Goal: find, among 15 crystals of four elements, a crystal with a minimum direct gap of 0.571 eV, within 0.100 eV. We run PBE in the unnamed plane-wave code on one candidate at a time. The table below collects the volume per atom of the candidates, as found in earlier calculations.

```
candidate,volume per atom (Å³)
ZrHf2SiO8 (R3m),10.367
LaScTa2S8 (Cm),24.586
Ba2SrTi3O9 (Pmm2),12.996
Na2AgBi3S6 (C2/m),23.840
K2NaInAs2 (Ibam),30.290
Na3LiFe4O8 (P1),13.178
K2Li2AsBr (R3m),34.290
Al3GaIn2As6 (P3m1),25.451
Y2ScAlO6 (P-6m2),12.891
ZrHf2TiO8 (R3m),10.669
Zr2GeSnO8 (I-42m),11.253
Si2SnCO8 (C2),12.748
NaScZr2O6 (Amm2),14.264
K2TaSbO6 (P4/mmm),13.001
Sc4Se2SO3 (C2),16.972
```

So to pick the next candidate, we lean on what earlier results show for crystals of four elements: those with a larger volume per atom mostly have a smaller minimum direct gap. Starting with ZrHf2SiO8, the result is 2.479 eV. Too high. Next is Na2AgBi3S6, whose volume per atom is larger at 23.840 Å³, and it gives 1.414 eV. The value being too high, the search turns to K2NaInAs2, which has a larger volume per atom (30.290 Å³). Its calculated value is 0.607 eV. So the search stops here: this crystal is the one, found after three runs.